## Screening crystals that contain tin for a chosen band gap

Which of 10 crystals that contain tin has a band gap of 2.415 eV, within 0.100 eV? The band gap is computed one candidate at a time with GAM in VASP.

Each candidate's formation energy, from earlier calculations:

| candidate | structure | formation energy (eV/atom) |
|---|---|---|
| SnPbO3 | I4/mcm | -1.25 |
| TiPtSn | half-Heusler | -0.38 |
| SrSnO3 | I4/mcm | -1.98 |
| CaSnO3 | I4/mcm | -1.95 |
| Sc2FeGe2Sn4 | I4/mmm | 0.04 |
| InNi6Sn | P-6m2 | -0.24 |
| Zr6NiSn2 | P-62m | -0.43 |
| BaSrSnO4 | Cmc2_1 | -2.09 |
| BaCaSnO4 | Cmc2_1 | -2.07 |
| SiSn3 | I-42d | 0.35 |

Among crystals that contain tin, those with a higher formation energy have mostly had a smaller band gap in earlier results. That guides which candidate to try.

1. The first candidate is CaSnO3, with a band gap of 2.059 eV.
2. Too low. A lower formation energy should help, so the next candidate is BaSrSnO4, with a formation energy of -2.09 eV/atom. It gives 2.538 eV.
3. Since the value is too high, the next candidate is SrSnO3, whose formation energy is higher (-1.98 eV/atom). Result: 1.539 eV.
4. Fell short. Next, BaCaSnO4, whose formation energy is lower at -2.07 eV/atom, gives 2.408 eV.

It matches 2.415 eV, which ends the search after four runs.